Density as a selection criterion within crystals of space group P-3m1

The aim is to find, among 11 crystals of space group P-3m1, a crystal whose density is 8.9 g/cm³ to within 0.2 g/cm³. The density was computed with PBE+D3(BJ) in VASP, one candidate at a time. The table below lists the mean atomic mass of each candidate, which is already known.

```
candidate  mean atomic mass (u)
InSe8                        83
LiSe2                        55
InSe                         97
Ta4S4Br                     104
Au2S3                        98
SnO2                         50
LiP2                         23
CaMn2P2                      42
Ta3N4                        86
Bi2Br3                      132
TiP2O2                       28
```

For crystals of space group P-3m1, earlier results indicate that the density is mostly higher where the mean atomic mass is higher. The choice of candidates follows this trend.

1. For the first candidate, CaMn2P2, the calculation yields a density of 4.3 g/cm³.
2. The value lies below the target. A crystal with a higher mean atomic mass is therefore next: Au2S3, whose mean atomic mass is 98 u. It gives 8.8 g/cm³.

This crystal satisfies the target of 8.9 g/cm³, which ends the search.